### Biaxial strain in the (001) plane and the in-plane stress of Sc2GeTe2Se2 (I-4m2)

The aim was to find the biaxial strain in the (001) plane that brings the in-plane stress of Sc2GeTe2Se2 (I-4m2) to 2.21 GPa, within 0.20 GPa. I calculated it with r2SCAN in VASP. My runs can be set up at -1.6, -0.8, +0.8 and +1.6 % and nowhere else.

The first run, at -0.8 %, gives -1.30 GPa. The current value is too low. From physics, more stretching needs more tensile stress. The next setting is therefore +0.8 %, and there the value is 1.17 GPa. Drawing a straight line through the last two points puts the target at about +1.47 %. At +1.6 %, the closest available setting, the result is 2.22 GPa. This is within the tolerance, so I ended the search here.

The table below lists all runs described above, in the order in which I made them.

| strain (%) | in-plane stress (GPa) |
|---|---|
| -0.8 | -1.30 |
| 0.8 | 1.17 |
| 1.6 | 2.22 |